**Crystals of space group Cm: crystal with a given formation energy**

Task: among 11 crystals of space group Cm, find one with a formation energy of -0.6901 eV/atom (tolerance 0.0400 eV/atom). Method: PBEsol, in Quantum ESPRESSO, one candidate per run. Values of volume per atom from earlier calculations are as follows.

```
candidate    volume per atom (Å³)
Sc2AlGaS6                    19.7
Zn3CdTe4                     29.4
Co2NiPt5Si8                  13.6
SiSn                         26.5
NaLiAlCoO4                    8.8
Cd2PbTe2Se                   34.3
Mg2PbTe2Se                   33.4
Sn2TeS                       27.0
Al2In3BN6                    12.0
Ga5BP6                       18.4
Zr2HfMoC2N2                  12.1
```

For crystals of space group Cm, earlier results indicate that volume per atom and formation energy mostly rise together: a larger volume per atom usually means a higher formation energy. The next candidate is picked on this basis.

First, SiSn. Result: 0.1487 eV/atom. Above the target, so the choice moves to a smaller volume per atom. Co2NiPt5Si8 (13.6 Å³) gives -0.7095 eV/atom. This meets the target of -0.6901 eV/atom, so the search ends with this crystal.